Among 10 crystals of space group Imma, one with a volume per atom of 15.33 Å³, within 0.20 Å³, is sought. Calculations with PBE+U in VASP are run one candidate at a time.

The table below gives the mean atomic mass of each candidate, which is already known.

| candidate | mean atomic mass (u) |
|---|---|
| MgCrCu2F7 | 30.58 |
| CsMnCrF6 | 39.31 |
| RbCdCoF6 | 41.20 |
| MgCrAg2F7 | 38.64 |
| Li2GaCoF7 | 25.05 |
| MnAgMoO4 | 46.11 |
| MgCrAu2F7 | 54.84 |
| Li2AlCoF7 | 21.16 |
| AlTl2CoF7 | 57.06 |
| KMnF3 | 30.21 |

Among crystals of space group Imma, a higher mean atomic mass mostly goes with a larger volume per atom. This follows from earlier results and guides the search. The first candidate is MnAgMoO4. Its volume per atom comes out at 13.63 Å³. The result is below the target. The next choice is AlTl2CoF7, with a higher mean atomic mass of 57.06 u. It gives 15.31 Å³. This is the crystal we were looking for. No more candidates are needed.